To find the biaxial strain in its plane for which the film height of HfSnSe2S2 (single layer) equals 3.27 Å within 0.01 Å, we run a series of PBEsol calculations in GPAW. The choice is restricted to the settings -1.6, -0.8, 0, +0.8 and +1.6 %, since runs are possible at these values only.

The first run, at +1.6 %, gives 3.17 Å. With the first run already at an end of the range and its value too low, there was just one direction left to go. Moving that way to 0 % gave 3.23 Å. From a linear estimate based on the last two runs, the target lies at about −1.07 %. Running at −0.8 %, the nearest available setting, yields 3.25 Å. A linear estimate through the two most recent results points to about −1.60 %. At −1.6 %, the nearest setting available, we get 3.28 Å. The result falls within the tolerance, which completes the search in four runs.